The aim is to find, among 9 crystals of space group P4/mmm, one with a phonon-limited resistivity at 300 K of 18.4 μΩ cm (tolerance 0.5 μΩ cm). Each candidate is calculated in turn with PBEsol in the unnamed plane-wave code.

The table lists the Fermi velocity for each candidate, from previous calculations.

```json
[
  {"candidate": "InNiCu2", "mean Fermi velocity (×10⁵ m/s)": 6.0},
  {"candidate": "ZrTaC2", "mean Fermi velocity (×10⁵ m/s)": 7.5},
  {"candidate": "TaVW2", "mean Fermi velocity (×10⁵ m/s)": 5.9},
  {"candidate": "CoW", "mean Fermi velocity (×10⁵ m/s)": 5.2},
  {"candidate": "IrW", "mean Fermi velocity (×10⁵ m/s)": 8.0},
  {"candidate": "RhW", "mean Fermi velocity (×10⁵ m/s)": 7.6},
  {"candidate": "Ti2RuMo", "mean Fermi velocity (×10⁵ m/s)": 4.9},
  {"candidate": "TiTaB2", "mean Fermi velocity (×10⁵ m/s)": 7.1},
  {"candidate": "NbAlMo2", "mean Fermi velocity (×10⁵ m/s)": 3.6}
]
```

For crystals of space group P4/mmm, previous results show a trend: higher Fermi velocity, mostly lower phonon-limited resistivity at 300 K. The choice of candidates follows it.

I started with TaVW2. Result: 6.4 μΩ cm. Since the value is too low, a lower Fermi velocity is needed. Ti2RuMo, with 4.9 ×10⁵ m/s, gives 9.7 μΩ cm. Below target, so the next candidate has a lower Fermi velocity: NbAlMo2 at 3.6 ×10⁵ m/s. It gives 51.4 μΩ cm. Nothing found. Going by the data collected and the rule the search follows, the window for Fermi velocity is 3.6 ×10⁵ m/s to 4.9 ×10⁵ m/s, and no remaining candidate sits inside it. The nearest value came from Ti2RuMo: 9.7 μΩ cm.